**Adjusting the share of Nb replaced by V until Nb4N5 (I4/m) has the required volume per atom**

Goal: find the share of Nb replaced by V at which Nb4N5 (I4/m) has a volume per atom of 10.28 Å³ (±0.10 Å³). All runs used r2SCAN in VASP. Runs are only available at 0, 25, 50, 75 and 100 %.

Starting at 0 %: 11.26 Å³. The value from the first run, at the edge of the available settings, is too high. That leaves one direction only, and 25 % gives 10.80 Å³. Drawing a straight line through the last two results gives about 53 %. At 50 %, the closest setting, the result is 10.31 Å³. That is close enough, so the search stops after three runs.

The table lists every run from above in the order it was made.

```
share replaced (%)  volume per atom (Å³)
0                                  11.26
25                                 10.80
50                                 10.31
```